# Co2PBr (P-6m2): setting the mean nearest-neighbour distance by biaxial strain in the (0001) plane

This brief seeks the biaxial strain in the (0001) plane that brings the mean nearest-neighbour distance of Co2PBr (P-6m2) to 2.3684 Å within 0.0007 Å, using MACE-MPA-0 in MACE. Runs can be performed only at -1.5, -1, -0.5 and 0 %.

Starting at 0 % gives 2.3831 Å. Current value: too high. As stretching a crystal usually moves its atoms apart, the search turns to −1 %, which returns 2.3734 Å. Drawing a straight line through the last two results gives about −1.52 %, so the next run is at −1.5 %, the nearest setting. It gives 2.3686 Å. The result is close enough to the target, and no further runs are needed.